This search goes through 9 crystals that contain oxygen to find one with a density of 7.56 g/cm³ within 0.20 g/cm³. The calculations use PET-OMat-S in UPET, one crystal at a time.

To guide the choice, the table below gives the known mean atomic mass of every candidate.

```json
[
  {"candidate": "ScMn2InO6 (P-3m1)", "mean atomic mass (u)": 36.6},
  {"candidate": "Na2FeO4 (Cmcm)", "mean atomic mass (u)": 23.7},
  {"candidate": "AlGaAg2O4 (P-6m2)", "mean atomic mass (u)": 47.1},
  {"candidate": "HfTiO4 (Pmmn)", "mean atomic mass (u)": 48.4},
  {"candidate": "SrTi2PbO6 (P4/mmm)", "mean atomic mass (u)": 48.7},
  {"candidate": "SrWO4 (I4_1/a)", "mean atomic mass (u)": 55.9},
  {"candidate": "MnPbO4 (Cmmm)", "mean atomic mass (u)": 54.4},
  {"candidate": "ZnSO4 (F-43m)", "mean atomic mass (u)": 26.9},
  {"candidate": "NaTaH3O (P-1)", "mean atomic mass (u)": 37.2}
]
```

For crystals that contain oxygen, previous results indicate that the density is mostly higher where the mean atomic mass is higher. This trend is used to choose candidates.

A first calculation, for ScMn2InO6, yields 5.11 g/cm³.

This is too low, so a crystal with a higher mean atomic mass is next: MnPbO4, whose mean atomic mass is 54.4 u. It gives 7.39 g/cm³.

It matches the target of 7.56 g/cm³ within the tolerance, and the search stops after two runs.